Here we look for the pressure at which the maximum atomic spin moment of Ti2FeS4 (spinel) equals 2.547 μB, within 0.010 μB, based on optB88-vdW calculations in SIESTA. Runs are available only at the following settings: 0, 2, 4 and 6 GPa.

The first calculation is done at 0 GPa and comes out at 2.766 μB. A first run at the edge of the range gave too high a value. There is nothing further out to try, so the search moves inward to 2 GPa, which yields 2.696 μB.

From a straight line through the two latest results, the target should be reached at roughly 6.3 GPa. At 6 GPa, the nearest setting available, the result is 2.553 μB. The run at 6 GPa, with 2.553 μB, meets the target. The search needed three runs.